## Solution sheet: biaxial strain in the (001) plane and the mean nearest-neighbour distance of Lu4CoSn8 (Pmm2)

For Lu4CoSn8 (Pmm2), the mean nearest-neighbour distance should be 2.877 Å, within 0.002 Å. Which biaxial strain in the (001) plane gives this? PBEsol calculations in VASP are used to find out. We can run the calculation at -0.5, 0, +0.5 and +1 % only.

First run: +0.5 %. Result: 2.872 Å. At this point the value is too low. The next setting follows from a known fact: stretching a crystal usually moves its atoms apart. So we take +1 %. This gives 2.880 Å. Settings +0.5 % and +1 % are neighbours. The target 2.877 Å lies between their results. Neither result is close enough. +1 % comes closest, with 2.880 Å. On a straight line between the two, the target is reached at about +0.81 %.